## Pressure as a handle on the lattice parameter b of Si7C9 (Pmm2)

What we want is the pressure at which Si7C9 (Pmm2) has a lattice parameter b of 6.34 Å, give or take 0.01 Å. To find it, we run r2SCAN+rVV10 calculations in the unnamed plane-wave code. Here the choice is fixed in advance: a run is possible at 0, 0.5, 1, 1.5 and 2 GPa and at no other setting.

Our first run is at 2 GPa, and it returns 6.22 Å. We are too low at this point. The physics helps here: pressure usually shortens the lattice parameters. So we move to 1.5 GPa, and that gives 6.28 Å.

From a linear estimate based on the last two runs, the target should be near 1.00 GPa, so the next run is at 1 GPa, the nearest available, giving 6.34 Å. Here the result is inside the tolerance, and the search is done after three runs.